We look for the biaxial strain in the (100) plane at which TaNbMo4P6 (Cm) has a volume per atom of 14.335 Å³, within 0.030 Å³. The runs use PET-OMAD-S in UPET. The set of settings for which results can be obtained is limited to -4.5, -3, -1.5 and 0 %.

Starting at 0 % gives 14.528 Å³. The current result is too high. It is known that stretching a crystal usually gives it more volume. The search therefore moves to -3 %, which yields 14.171 Å³. Fitting a straight line to the last two runs gives roughly -1.6 %. The closest setting is -1.5 %, where the value is 14.325 Å³. The result lies within the tolerance, and the search stops here, after three runs.